The maximum zone-centre phonon frequency without LO shift of Al4NiPt3 (R3) should come to 357 cm⁻¹, within 1 cm⁻¹. Runs with PET-OMAD-S in UPET 0.3.1 search for the biaxial strain in the (0001) plane that gives it. The only available settings are -0.5, 0, +0.5 and +1 %.

The search starts at 0 %, which gives 363 cm⁻¹. Too high. One run gives no direction, so the second is at +1 %, giving 353 cm⁻¹. The linear estimate from the last two runs is about +0.60 %, so the next run is at +0.5 %, the nearest setting: 358 cm⁻¹. The result is within tolerance, which ends the search after three runs.